The question here is at which share of Y replaced by Lu the density of Y2O3 (P-3m1) reaches 5.6 g/cm³, to within 0.2 g/cm³. We answer it with r2SCAN calculations in the unnamed plane-wave code. The set of possible runs is fixed: 0, 25, 50, 75 and 100 %.

The search begins with a run at 50 %, giving 7.9 g/cm³. The value is too high, but one run alone does not tell us which way to move. A second run at 75 % gives 9.1 g/cm³. A straight line through the last two runs reaches the target at about 2 %. The nearest available setting is 0 %, which gives 5.5 g/cm³. That is within the tolerance, and the search is complete.